In search of the right biaxial strain in the (001) plane: the mean nearest-neighbour distance of Ga2In2Te3Se (Fmm2)

At which biaxial strain in the (001) plane does the mean nearest-neighbour distance of Ga2In2Te3Se (Fmm2) come to 2.6862 Å, within 0.0010 Å? I tried to answer this with LDA calculations in GPAW 26.7.0. Only the following settings could be computed: -2.25, -1.5, -0.75 and 0 %.

At 0 %, the result is 2.7110 Å. So far the value was too high. It is well established that stretching a crystal usually moves its atoms apart, so the next setting to try was −0.75 %, and it gave 2.7027 Å. Fitting a straight line to the last two runs points to about −2.24 %. The nearest setting, −2.25 %, gives 2.6860 Å. That is close enough to the target of 2.6862 Å, so the search ends after three runs.

Laid out in one place, and in the order in which they were made, the runs look like this.

| strain (%) | mean nearest-neighbour distance (Å) |
|---|---|
| 0 | 2.7110 |
| −0.75 | 2.7027 |
| −2.25 | 2.6860 |